We sought the biaxial strain in the (0001) plane at which the mean nearest-neighbour distance of AlN (wurtzite) reaches 1.918 Å within 0.001 Å, using SevenNet-l3i5 calculations in SevenNet. Calculations are available only at the following settings: -0.75, 0, +0.75 and +1.5 %.

The first run, at +0.75 %, gives 1.910 Å.

Because stretching a crystal usually moves its atoms apart, a value that is too low indicates on which side the target lies. The next run was therefore made at +1.5 % and yielded 1.918 Å.

With 1.918 Å at +1.5 %, the target of 1.918 Å is reached after two runs.